The goal is a change in volume per atom of -9.0 % for Pd (fcc), give or take 0.3 %. The question is what pressure gets there. We use PBE calculations in Quantum ESPRESSO to find out. Runs were possible at a fixed set of settings only. These were 5, 10, 15 and 20 GPa.

At 15 GPa, the calculation gives -7.0 %. The result is above the target. We need a second point to learn the direction. At 5 GPa, we get -2.7 %. A linear estimate puts the target at roughly 19.7 GPa. We try 20 GPa, the nearest setting, and get -8.8 %. That is within the tolerance, and the search ends.